For Zn2GeSnO6 (R3), we seek the strain along [0001] under uniaxial stress that brings the minimum direct gap to 1.472 eV, allowing a deviation of 0.010 eV. The values come from VASP calculations with PBEsol. Calculations are available at -1.5, 0, +1.5 and +3 % and at no other settings.

The search opens with a run at 0 %, which gives 1.384 eV. Because one result cannot indicate the direction, and this one lies below the target, a second point at -1.5 % is calculated. It comes out at 1.468 eV. That is close enough to the target of 1.472 eV, so no further run is needed.